The search here runs through 16 crystals of two elements, looking for a maximum zone-centre phonon frequency without LO shift of 672.99 cm⁻¹ within 20.00 cm⁻¹. Each candidate is calculated in turn with MACE-MPA-0, using MACE 0.3.16. Already on hand for all candidates is the mean atomic mass, given below.

| candidate | mean atomic mass (u) |
|---|---|
| Al5In2 (R-3m) | 52.08 |
| GaCo (CsCl type) | 64.33 |
| InTe (rock salt) | 121.21 |
| Ta6Co7 (R-3m) | 115.25 |
| SiSn (rock salt) | 73.40 |
| VO2 (rutile) | 27.65 |
| Fe7W (Im-3m) | 71.84 |
| RhB (NiAs type) | 56.86 |
| CuSn (NiAs type) | 91.13 |
| SiGe (P2_1/m) | 50.36 |
| Fe3Pt5 (Pm) | 142.87 |
| PtAs2 (Pa-3) | 114.97 |
| Al2Sn (antifluorite) | 57.56 |
| La7Co3 (P6_3mc) | 114.92 |
| GeC (wurtzite) | 42.32 |
| TiRu (CsCl type) | 74.47 |

Earlier results for crystals of two elements show that those with a higher mean atomic mass mostly have a lower maximum zone-centre phonon frequency without LO shift, which helps guide the choice. First up is Al2Sn, with a result of 166.12 cm⁻¹. Since the value is below the target, VO2 follows, its mean atomic mass of 27.65 u being lower. It returns 704.26 cm⁻¹. The last two points suggest, along a straight line, a mean atomic mass near 29.39 u. Among those left, GeC is closest at 42.32 u, and its result is 676.83 cm⁻¹. This is the crystal the search was looking for, found after three runs.